## Tuning the band gap of Li3SbO4 (I4/mmm) by biaxial strain in the (001) plane

It is to be determined at which biaxial strain in the (001) plane the band gap of Li3SbO4 (I4/mmm) reaches 3.43 eV, within 0.01 eV. This is answered by calculations with HSEsol in the unnamed code. The geometries are those obtained from an earlier relaxation with PBEsol. Only the settings 0, +0.8, +1.6 and +2.4 % are available for runs.

A first calculation at +0.8 % yields 3.46 eV. Because a single run gives no indication of how the setting should be changed to lower the value, a second run is performed at 0 %. The result is 3.50 eV. A linear estimate places the target at about +1.40 %. Since +1.6 % is the nearest setting available, the next run is made there, with a result of 3.43 eV. The target is thereby met within the tolerance, so no further runs are made.